### Volume per atom across crystals of space group C2: finding a match to the target

Out of 12 crystals of space group C2, which one has a volume per atom of 13.6 Å³ within 0.6 Å³? Candidates are calculated one at a time with SevenNet-l3i5 in SevenNet to answer this. For all candidates the mean atomic mass is known in advance, as shown in the following table.

| candidate | mean atomic mass (u) |
|---|---|
| Al10Ga2C3 | 30 |
| Li4YTaO6 | 33 |
| AlGa3Ag4Se8 | 81 |
| K2TaNbO6 | 45 |
| LaLuNb2O8 | 52 |
| AlGa3Ag4Te8 | 106 |
| ZnAl2Te2Se2 | 76 |
| Li2TaNbO6 | 38 |
| Ga2CuAgTe2S2 | 79 |
| Ga3In5P8 | 64 |
| Si4Se7S | 58 |
| Na2TaNbO6 | 42 |

In earlier results for crystals of space group C2, those with a higher mean atomic mass have mostly had a larger volume per atom as well, and this guides the choice here.

The search begins with K2TaNbO6, for which the volume per atom is 16.5 Å³.

Being too high, this calls for a candidate with a mean atomic mass that is lower. Li2TaNbO6, at 38 u, gives 12.7 Å³.

A linear estimate from the last two results points to a mean atomic mass of roughly 40 u. The nearest remaining crystal is Na2TaNbO6 (42 u), and its result is 14.1 Å³.

Since this meets the target value 13.6 Å³, the search is finished.